This search looks for the thickness of a film with (11-20) faces at which the electron affinity of Mg3HgSe2S2 (P3m1) comes to 4.007 eV, within 0.030 eV, using LDA in SIESTA. A relaxation with r2SCAN precedes these calculations and supplies the crystal structures. The search is limited to the settings 4.1, 6.2, 8.3 and 10.4 Å.

A first run at 8.3 Å returns 3.926 eV. The value lies below the target. A single run gives no direction, so we try 10.4 Å next and obtain 4.022 eV. With the result inside the tolerance around the target of 4.007 eV, the search finishes after two runs.